Find the pressure at which Al2Ga2InSb5 (Imm2) has a volume per atom of 30.09 Å³, within 0.10 Å³. The runs use PBEsol in VASP. The search is restricted to 0, 2, 4 and 6 GPa, since no other settings can be run.

Run 1, at 2 GPa, gives 28.96 Å³. Because pressure lowers the volume per atom, a result that is too low calls for 0 GPa next. It gives 30.03 Å³. The result meets the target 30.09 Å³ within the tolerance, so no further run is needed.